## Searching crystals of four elements for a wanted formation energy

This entry follows a search through 11 crystals of four elements for a formation energy of −0.4220 eV/atom, within 0.0900 eV/atom. Each candidate is calculated in turn with r2SCAN, using the unnamed code. The mean nearest-neighbour distance of every candidate is already known from earlier calculations:

| candidate | mean nearest-neighbour distance (Å) |
|---|---|
| Hf5WMo2N8 (Pm) | 2.210 |
| LiNb2AgO6 (R3) | 1.957 |
| NaNbWO6 (Imma) | 1.964 |
| Ti12Zn2TlSn (P-6m2) | 2.870 |
| GaIn3Sb2P2 (Cmm2) | 2.555 |
| CdAg2SiS4 (I-42m) | 2.295 |
| Al2In4Sb5P (P3m1) | 2.680 |
| Zn3Cd2Se2S3 (Cm) | 2.396 |
| YSc3GaN5 (R3m) | 2.248 |
| YNiBC (P4/nmm) | 1.880 |
| RbHg2AsSe (I-4m2) | 2.781 |

In earlier results for crystals of four elements, the ones with a larger mean nearest-neighbour distance have mostly had a higher formation energy too. We use this to pick the next candidate.

The first candidate is YSc3GaN5, with a formation energy of −1.6818 eV/atom.

Too low. We move to a larger mean nearest-neighbour distance and try RbHg2AsSe (2.781 Å), which gives −0.3942 eV/atom.

So this is the crystal we were looking for.